# In-plane stress of TiNbMoN3 (Amm2) against biaxial strain in the (001) plane, aiming for a target value

Runs with LDA in VASP are used to pin down the biaxial strain in the (001) plane at which the in-plane stress of TiNbMoN3 (Amm2) equals -12.9 GPa, to within 1.0 GPa. We can run at -1.6, -0.8, +0.8 and +1.6 % and at no other settings.

The first run, at -0.8 %, gives -6.6 GPa.
Current result too high. Physically, more stretching needs more tensile stress. That points towards -1.6 %, which returns -13.4 GPa.
That is near enough to -12.9 GPa. Search finished after two runs.
Between the runs, an interpolation puts the exact value of -12.9 GPa at about -1.541 %.